## Search over biaxial strain in its plane for a wanted minimum direct gap of WMoSe4 (single layer)

This search looked for the biaxial strain in its plane that brought the minimum direct gap of WMoSe4 (single layer) to 2.108 eV, with a tolerance of 0.008 eV, using GLLB-SC in GPAW 26.7.0. The geometries had been relaxed with a different method, PBEsol, prior to these calculations. Runs were possible only at the following settings: -0.5, 0, +0.5 and +1 %.

The search began at 0 %, which gave 2.164 eV. Being too high, the first result alone did not indicate which way to move. A second run at +1 % gave 2.041 eV.

From the last two runs, a linear estimate placed the target near +0.46 %. The nearest available setting, +0.5 %, gave 2.106 eV. This was within the tolerance of the target, and the search ended after three runs.